Finding a crystal with a chosen maximum zone-centre phonon frequency without LO shift among crystals that contain carbon

The question in this section is which of 12 crystals that contain carbon has a maximum zone-centre phonon frequency without LO shift of 2430.6 cm⁻¹, to within 20.0 cm⁻¹. The maximum zone-centre phonon frequency without LO shift was calculated one candidate at a time with PBEsol in the unnamed code.

The following table shows the mean nearest-neighbour distance of each candidate, which was obtained in earlier calculations.

```
candidate  structure  mean nearest-neighbour distance (Å)
WMoC          I4_1md                                2.064
ZrSi7C8         P3m1                                1.907
ScAuC         P6_3mc                                2.329
Mo6C5           C2/m                                2.074
TiTaNb2C2       P3m1                                2.159
Nb2W2C3       I4/mmm                                2.126
Sn5C3          P-43m                                2.320
Ga4C3           R-3m                                2.005
SiC2N4         Pn-3m                                1.274
GeSn2Pb4C         Pm                                2.629
Zr2TaSiC4       P3m1                                2.033
HfVWC3          P3m1                                2.152
```

Among crystals that contain carbon, previous results show that the maximum zone-centre phonon frequency without LO shift is mostly lower where the mean nearest-neighbour distance is larger, so the choice was guided by the mean nearest-neighbour distance.

I began with TiTaNb2C2, which gives 653.5 cm⁻¹.

The result falls short of the target, so SiC2N4 was chosen for its smaller mean nearest-neighbour distance (1.274 Å). It gives 2421.7 cm⁻¹.

As this falls within the tolerance, this crystal is the one sought, and no further crystals were examined.